So, for NaBiBr2F2 (P4mm): which biaxial strain in the (001) plane brings its volume per atom to 19.70 Å³, to within 0.02 Å³? We'll work it out with SevenNet-l3i5, using SevenNet 0.13.0. The runs are limited to -1, 0, +1 and +2 %, with nothing in between.

First try: 0 %, which gives 19.78 Å³.

The value so far is too high, and we know that stretching a crystal usually gives it more volume. That points us to -1 %, which gives 19.70 Å³. That lands inside the tolerance around the target of 19.70 Å³, so we stop.